This search looks among 14 crystals of space group C2/m for one whose bulk modulus is 122.07 GPa within 9.00 GPa, calculating candidates one by one with PET-OMAD-S in UPET.

The volume per atom of each candidate is known from earlier calculations and is listed in the following table.

```
candidate   volume per atom (Å³)
TiW2SnS8                   19.79
HfTiMo2C4                  10.57
Ti5Se2S2                   16.67
ZrHf5N6                    11.43
Tl2SnPbTe4                 31.93
MgZn3W4N8                   9.76
Nb3Al8                     15.90
Zr4TeSeN4                  15.67
TaV4                       13.94
Mg2Al5                     17.72
YSc4N5                     11.79
CaLaCu4Ge4                 17.25
HfTiN2                     10.42
Zr3Hf3N4                   13.88
```

Among crystals of space group C2/m, a larger volume per atom has mostly gone with a lower bulk modulus in earlier results, which helped direct the search.

Starting with ZrHf5N6, the calculated bulk modulus is 260.53 GPa. Since the result lies above the target, we turn to a crystal with a larger volume per atom, namely TiW2SnS8 (19.79 Å³), which yields 42.52 GPa. Following a linear estimate of about 16.74 Å³ for the volume per atom, we choose Ti5Se2S2, the closest remaining candidate at 16.67 Å³, and obtain 70.01 GPa. This is too low, so a crystal with a smaller volume per atom comes next: Zr3Hf3N4, whose volume per atom is 13.88 Å³. It gives 188.02 GPa. A straight line through the last two results puts the target at a volume per atom of about 15.44 Å³. Of the remaining candidates, Zr4TeSeN4 comes closest (15.67 Å³), and it gives 145.84 GPa. The result is above the target, so Nb3Al8, with a larger volume per atom of 15.90 Å³, is calculated next and gives 120.67 GPa. Its value matches the target of 122.07 GPa within the tolerance, so this crystal is the one the search was looking for.